This brief seeks the share of Cl replaced by Br that brings the volume per atom of NaCl (rock salt) to 26.49 Å³ within 0.20 Å³, using PBE in Quantum ESPRESSO. Calculations are restricted to 0, 25, 50, 75 and 100 %, with no values in between.

The first run, at 100 %, gives 27.57 Å³.
The first run used a setting at one end of the available range, and its value was too high. Only settings on one side therefore remain, and the next is 75 %, which gives 26.55 Å³.
The result is close enough to the target, and no further runs are needed.